The search concerns FeCoB2 (P2_1/m) and asks which biaxial strain in the (100) plane brings its mean nearest-neighbour distance to 1.9493 Å, within 0.0010 Å. The answer is obtained from PBEsol calculations in VASP 6.6.1. Calculations are available only at -3, -2, -1 and 0 %.

Starting at -1 %, the calculation gives 1.9446 Å. So far the result is too low. It is known that stretching a crystal usually moves its atoms apart. The search therefore moves to 0 %, and the result there is 1.9497 Å. The value is thus close enough to the target of 1.9493 Å, and the search concludes. By interpolation between the runs, the exact target of 1.9493 Å would correspond to about -0.08 %.